At which shear strain between [001] and [100] does the mean nearest-neighbour distance of SrTi2PbO6 (Pmm2) reach 2.0105 Å, within 0.0008 Å? Calculations with PBEsol in VASP 6.6.1 answer this. The available settings are limited to 0, +1.5, +3 and +4.5 %.

The search starts at 0 %, which gives 2.0278 Å. With the extreme setting, the first result was too high. The search therefore continued on the one remaining side with +1.5 %, which gave 2.0179 Å. A linear estimate from the last two results puts the target near +2.6 %. The closest setting is +3 %, which gives 2.0122 Å. The last step went the right way but not far enough, so the next run is at +4.5 %. It gives 2.0082 Å. Settings +3 % and +4.5 % are neighbours, and the target of 2.0105 Å lies between their results. Neither result falls within the tolerance. The closest is +3 %, with 2.0122 Å. A linear interpolation between the two reaches the target at about +3.6 %.